### Searching crystals that contain indium for a given elastic constant C33

Among 12 crystals that contain indium, the goal is an elastic constant C33 of 383.3 GPa, within 10.0 GPa. Candidates are calculated individually with PBEsol using VASP.

The formation energy values below come from earlier calculations, one for each candidate.

```
candidate   structure  formation energy (eV/atom)
In6As5N          P31m                     -0.1160
Ga2InN3         I-4m2                     -0.3802
In6SbAs2P3      P-4m2                     -0.1534
InAlN2            R3m                     -0.6541
AlGa2InP4       P-4m2                     -0.3793
Al2InN3          P3m1                     -0.9061
InCdPS            R3m                     -0.4031
Al2InN3        I4/mmm                     -0.6746
In4Sb2AsP         R3m                     -0.0927
InAu2          I4/mmm                     -0.1571
InBSbN            R3m                      0.0759
In4SbAsP2       P-4m2                     -0.1355
```

Earlier results for crystals that contain indium suggest that a higher formation energy usually goes with a lower elastic constant C33, and we use that to guide the choice. For the first calculation I took AlGa2InP4. The result is 122.0 GPa. The value is below the target. A crystal with a lower formation energy is needed, so I took Al2InN3 (P3m1) (formation energy of -0.9061 eV/atom), and it gives 380.5 GPa. With this result the crystal counts as a match for 383.3 GPa, and no further candidates need to be checked.